Which of 8 crystals that contain tellurium has a minimum direct gap of 0.98 eV, within 0.05 eV? To find out, we calculate the minimum direct gap of one candidate after another with B3PW91 in PySCF. Before these calculations, all structures were relaxed with PBE+D3(BJ). Each candidate's mean atomic mass, which is known beforehand, is given below.

| candidate | structure | mean atomic mass (u) |
|---|---|---|
| LaGaTe3 | P3m1 | 118.29 |
| Al4Te2SeS | P3m1 | 59.27 |
| MoTeSe | P6_3mc | 100.84 |
| LaInTe3 | P3m1 | 127.31 |
| LaScTe3 | P3m1 | 113.33 |
| BiSbTe3 | R3m | 142.71 |
| Bi2Te2Se | R3m | 150.43 |
| LaAlTe3 | P3m1 | 109.74 |

Earlier results for crystals that contain tellurium show that those with a higher mean atomic mass mostly have a smaller minimum direct gap. This guides the choice of the next candidate.

A first calculation, for Al4Te2SeS, yields 2.46 eV.

To bring the value down, we go to a higher mean atomic mass. The candidate LaGaTe3, at 118.29 u, gives 1.00 eV.

Since this is within the tolerance of the target, no further crystals need to be examined.